# Finding the share of Zr replaced by Ti that gives Zr2N2O (I4/mmm) a chosen lattice parameter a

Here we search for the share of Zr replaced by Ti that brings the lattice parameter a of Zr2N2O (I4/mmm) to 3.9445 Å, to within 0.0100 Å. Each trial is a calculation with MACE-MPA-0 in MACE. Only 0, 25, 50, 75 and 100 % are available as settings for the runs, and any answer must be chosen from among them.

Our first calculation, at 100 %, yields 3.8126 Å. Since the first run sat at the edge of the available settings and its value was too low, all remaining candidates lie on one side. Of these, 75 % comes next, and it gives 3.8674 Å. From a linear estimate based on the latest two runs, the target should be reached at about 40 %. We choose 50 % as the nearest setting and obtain 3.9504 Å. The result lies within the tolerance, which means the search is finished. Reaching 3.9445 Å took three runs.